## Crystals that contain manganese screened for Fermi velocity

Which of 13 crystals that contain manganese has a Fermi velocity of 3.376 ×10⁵ m/s, within 0.100 ×10⁵ m/s? The Fermi velocity is calculated with PBE in GPAW, one candidate at a time.

The volume per atom of every candidate has been calculated before. These values appear in the table.

| candidate | structure | volume per atom (Å³) |
|---|---|---|
| NbMn | R-3m | 14.915 |
| MnNi3 | Pmmm | 11.471 |
| Hf3Mn | P4/mmm | 19.161 |
| MnBi | NiAs type | 23.002 |
| Mn2ZnAu | P4/mmm | 15.415 |
| Mn3Pt | Cu3Au type | 12.117 |
| MnCuTe2 | P-3m1 | 21.967 |
| MnNiPI | P3m1 | 18.546 |
| MnCdPI | P3m1 | 23.701 |
| MnFePt | Imm2 | 13.999 |
| NbMn2Al | Heusler | 13.495 |
| VMnSb2 | P-3m1 | 20.205 |
| TaMn2Al | Heusler | 13.509 |

Earlier work on crystals that contain manganese links volume per atom to Fermi velocity. A larger volume per atom mostly comes with a higher Fermi velocity. The choice of candidates follows this.

For the first candidate, Mn2ZnAu, the Fermi velocity is 4.396 ×10⁵ m/s. Above target. We move to a smaller volume per atom and calculate MnNi3, at 11.471 Å³. This gives 2.083 ×10⁵ m/s. Drawing a straight line through the last two points gives a volume per atom near 13.676 Å³. TaMn2Al, at 13.509 Å³, is the nearest remaining choice. It yields 2.215 ×10⁵ m/s. The result is below the target, so we pick a crystal with a larger volume per atom. This is NbMn, with 14.915 Å³. It yields 4.503 ×10⁵ m/s. A straight line through the last two results puts the target at a volume per atom of about 14.222 Å³. Of the remaining candidates, MnFePt comes nearest, at 13.999 Å³. It gives 3.430 ×10⁵ m/s. This is within the tolerance. The search is complete.